This search concerned the share of Al replaced by Ga needed for AlInO3 (R32) to reach a density of 6.0 g/cm³, within 0.1 g/cm³. The density was calculated with PBE, using VASP. Runs could be performed only at 0, 25, 50, 75 and 100 %.

The first run, at 50 %, gave 6.2 g/cm³. Too high a value had been obtained, and with only one run the direction was unclear. At 0 %, the second run gave 5.8 g/cm³.

Drawing a straight line through the last two results placed the target near 25 %. The closest setting available was 25 %, and it gave 6.0 g/cm³. The search was therefore finished, having reached 6.0 g/cm³ within the tolerance.